Find which of 10 films that contain oxygen has an electron affinity within 0.100 eV of 5.126 eV. Each candidate is calculated in turn, using PBEsol in CP2K. All structures were first relaxed using r2SCAN. Earlier calculations give the band gap of each candidate, listed below.

```
candidate        crystal structure    film  band gap (eV)
TaVO5(010)                  P2_1/m   5.6 Å           2.03
Sr2ZrTiO6(100)                I4/m   5.6 Å           3.57
In2O3(0001)                   R-3c   9.7 Å           1.37
TaCrO4(110)                 I4_1md   9.3 Å           0.87
InGaZnO4(11-20)                R3m   6.6 Å           1.52
GeSnO4(100)                  I-4m2   7.8 Å           1.49
ZrHf3O8(100)                  Cmmm  10.3 Å           2.71
SrZrO3(001)                   Pnma   8.6 Å           3.55
Sr2HfSiO6(110)               Fm-3m   5.5 Å           1.57
ScNbO4(001)                   P2/c  10.1 Å           3.03
```

Among films that contain oxygen, a larger band gap has mostly gone with a smaller electron affinity in earlier results, and we use this to choose.

We begin with ScNbO4(001), which gives 3.825 eV.

Below target, so the next candidate has a smaller band gap. This is TaVO5(010), at 2.03 eV, giving 4.931 eV.

A linear estimate from the last two results gives a band gap of roughly 1.85 eV. The closest remaining candidate is Sr2HfSiO6(110), at 1.57 eV, which gives 3.268 eV.

Against expectation, Sr2HfSiO6(110) moved away from the target. The band gap is therefore not decisive on its own. The search continues. Since the value falls short of the target, we choose a smaller band gap: In2O3(0001) (1.37 eV), which gives 5.088 eV.

That matches the target within the tolerance, and the search is complete after four runs.